Target: elastic constant C12 of 170 GPa, within 4 GPa, among 8 crystals of space group P-62m. Method PET-OMat-S, program UPET 0.3.1, one candidate per run. The table below lists the volume per atom for each candidate, as obtained in earlier calculations.

```
candidate   volume per atom (Å³)
Li6CoAs2                   14.76
Ba2NaLiBi2                 36.30
NiRu2                      12.88
Ti12Si4BC                  14.49
Li6CoBi2                   19.52
Li6CoSb2                   17.95
MnPdSi                     13.57
V3As2Se3                   17.79
```

Earlier results for crystals of space group P-62m show that those with a larger volume per atom mostly have a lower elastic constant C12. This trend, which holds for crystals of space group P-62m, was used to guide the choice.

Ti12Si4BC is calculated first: 82 GPa. Below target, hence a candidate with a smaller volume per atom: NiRu2 (volume per atom 12.88 Å³) gives 172 GPa. With this result the search ends, since this crystal is the one being looked for.